Which biaxial strain in the (10-10) plane puts the strain normal to the plane of CdSe (wurtzite) at 2.3 %, allowing 0.2 % either way? Runs with LDA in CP2K provide the answer. Runs were possible at a fixed set of values, namely -2, -1, +1 and +2 %.

At −1 %, the first calculation yields 1.1 %.

So far the value is too low. Physics tells us that a crystal that is stretched in a plane usually gets thinner across it. That points the search toward −2 %. The run there gives 2.3 %. The value at −2 % is 2.3 %, close enough to 2.3 %. The whole search needed two runs.